We determine the biaxial strain in the (010) plane at which Ca3AsN (Pnma) has a band gap of 0.883 eV. The tolerance is 0.002 eV. Calculations use PBEsol as implemented in VASP 6.6.1. Calculations are available only at 0, +0.5, +1 and +1.5 %.

At 0 %, the first calculation yields 0.801 eV. Starting from the end of the range gives a value that falls short of the target. All remaining settings lie on one side. The next choice is +1 %, giving 0.877 eV. The last step went the right way but not far enough. We continue to +1.5 %. It gives 0.883 eV. This is within the tolerance, so no further run is needed.